To locate the strain along [100] under uniaxial stress giving a band gap of 0.851 eV (within 0.004 eV) for Sn2TeSe (Pmn2_1), a series of HSE06 calculations was run in PySCF. Structural relaxation had been carried out beforehand with r2SCAN+rVV10, and those structures were used without change. The grid of settings comprised 0, +0.8, +1.6 and +2.4 % only.

Starting at 0 %, we obtained 0.801 eV. A value that was too low came from the first run, which used an extreme setting. The remaining settings all lay on one side, so +1.6 % was taken next, with a result of 0.853 eV. With this result inside the tolerance, the search ended.